# Search among crystals of three elements for a chosen volume per atom

Among 10 crystals of three elements, one is sought whose volume per atom lies within 0.50 Å³ of 10.47 Å³. Candidates are calculated one after the other, using AM05 in SIESTA.

The mean atomic mass is available for all candidates before the search. The list follows.

| candidate | structure | mean atomic mass (u) |
|---|---|---|
| SiGe4Pb3 | P-43m | 118 |
| NaNbO3 | R3c | 33 |
| Ti2TaSi2 | P4/mbm | 67 |
| MgSiN2 | Pna2_1 | 20 |
| Al2Cu3Ag3 | Pmm2 | 71 |
| Ca3ZnO4 | Pm-3m | 31 |
| Ga3SbP2 | P3m1 | 65 |
| CuAg2Sn | Heusler | 99 |
| Mg4GePb | P4/mmm | 63 |
| Ga2AsP | R3m | 61 |

Within crystals of three elements, the volume per atom is mostly larger where the mean atomic mass is higher. Earlier results show this trend. It guides which candidate comes next.

The first candidate is Ga2AsP. Its volume per atom comes out at 21.80 Å³.

This is too high. A crystal with a lower mean atomic mass is next: MgSiN2, with 20 u. It gives 10.81 Å³.

This crystal is the match. The search took two runs.